## Tuning Ge2SnAs (Pmm2) to a wanted lattice parameter a by varying the pressure

The question is at which pressure the lattice parameter a of Ge2SnAs (Pmm2) reaches 5.20 Å, within 0.01 Å. I answered it with PET-OMAD-S calculations in UPET 0.3.1. You can't pick an arbitrary value here. Runs are possible only at 0, 2, 4 and 8 GPa.

The first run, at 0 GPa, gives 5.28 Å.

At this point the result is too high. The physics helps here: pressure usually shortens the lattice parameters. So 4 GPa is the sensible next step, and it returns 5.20 Å. The result is within the tolerance around the target, which ends the search after two runs.